At which share of Sr replaced by Ba does the mean nearest-neighbour distance of Sr2SnO4 (Cmce) reach 2.2428 Å, within 0.0040 Å? We answer this with SevenNet-l3i5 calculations in SevenNet 0.13.0. Only the settings 0, 25, 50, 75 and 100 % are available for runs.

The first run, at 0 %, gives 2.1806 Å. The first result, taken at an end of the range, was too low. That leaves settings on one side only, so we go on with 50 %, which yields 2.2193 Å.

Draw a straight line through the last two results: it hits the target near 80 %. The nearest setting we can use is 75 %, and it gives 2.2422 Å. This meets the target within the tolerance, and the search ends.

The following table summarises each run in the order of calculation.

| share replaced (%) | mean nearest-neighbour distance (Å) |
|---|---|
| 0 | 2.1806 |
| 50 | 2.2193 |
| 75 | 2.2422 |